At which biaxial strain in the (001) plane does the maximum atomic spin moment of Mn3Co3Pt2 (P4mm) reach 3.44 μB, within 0.01 μB? Calculations with PBEsol in FLEUR answer this. Before these calculations, the structures were relaxed with PBE. For this question the available settings are -2, -1, 0, +1 and +2 %. No other values can be computed.

At -2 %, the first run yields 3.29 μB.

The first run used a setting at one end of the available range, and its result was too low. Only settings on one side of it remain, so the next run uses -1 %, which gives 3.38 μB.

The last two results, joined by a straight line, reach the target at about -0.3 %. A run at 0 %, the nearest setting, gives 3.44 μB.

The target, 3.44 μB, is reached within the tolerance, so the search ends.